We wish to determine the biaxial strain in the (010) plane that brings the density of GeSn3O8 (Pmmm) to 6.888 g/cm³, to within 0.010 g/cm³. The calculations are made in LAMMPS with rigid-ion Morse. The calculations can be carried out only at the following settings: -1, -0.5, 0, +0.5 and +1 %.

To begin with, we try +0.5 %, and the result is 6.758 g/cm³. The current value is too low. From physics we expect the following: stretching a crystal usually lowers its density. Following this, we continue with 0 % and obtain 6.807 g/cm³. A straight line through the last two results reaches the target at about -0.83 %. The nearest available setting is -1 %, which gives 6.908 g/cm³. The runs at -1 % and 0 % lie on either side of the target. We therefore choose -0.5 %, which lies between them, and obtain 6.858 g/cm³. This search finds no suitable setting. The target of 6.888 g/cm³ lies between the results of the neighbouring settings -1 % and -0.5 %, and both are outside the tolerance. The result of -1 %, 6.908 g/cm³, is the closer one. If we draw a straight line between the two results, it reaches the target at about -0.80 %.